The aim is to find the biaxial strain in the (010) plane at which W2TeS3 (Imm2) has a mean nearest-neighbour distance of 2.4672 Å, to within 0.0006 Å. The runs use MACE-MPA-0+D3(BJ) in MACE. We can only run the calculations at -0.8, 0, +0.8 and +1.6 %.

Run one is at 0 %. It gives 2.4585 Å. Because stretching a crystal usually moves its atoms apart and the current value is too low, the next setting to try is +1.6 %. This yields 2.4669 Å. This meets the target of 2.4672 Å within the tolerance. The search is complete.